# Matching a required maximum zone-centre phonon frequency without LO shift within crystals of the CdI2 type

The target is a maximum zone-centre phonon frequency without LO shift of 325.37 cm⁻¹, with a tolerance of 10.00 cm⁻¹, among 10 crystals of the CdI2 type. Each candidate is calculated separately with rVV10 in the unnamed code. Here is the volume per atom of each candidate, taken from earlier calculations:

\begin{tabular}{lr}
\hline
candidate & volume per atom (Å³) \\
\hline
TiTe2 & 28.0 \\
ZrTe2 & 31.4 \\
NiS2 & 16.2 \\
Al2Co & 13.7 \\
TaO2 & 12.8 \\
CoCl2 & 20.7 \\
NiSe2 & 19.1 \\
NiO2 & 10.0 \\
SiSe2 & 22.3 \\
CoBr2 & 24.6 \\
\hline
\end{tabular}

Among crystals of the CdI2 type, a larger volume per atom has mostly gone with a lower maximum zone-centre phonon frequency without LO shift in earlier results, so the next candidate is chosen accordingly.

I started with TaO2 and got a maximum zone-centre phonon frequency without LO shift of 561.29 cm⁻¹.

To bring the value down, the next candidate has a larger volume per atom: CoBr2 (24.6 Å³). The result is 174.97 cm⁻¹.

Linearly, the last two results point to a volume per atom near 20.0 Å³. The next candidate is CoCl2, whose volume per atom of 20.7 Å³ is nearest, and it gives 248.68 cm⁻¹.

A linear estimate from the last two points places the target near a volume per atom of 16.6 Å³. The nearest candidate left is NiS2 (16.2 Å³), which gives 327.35 cm⁻¹.

The value is acceptably close to 325.37 cm⁻¹, which makes this crystal the answer.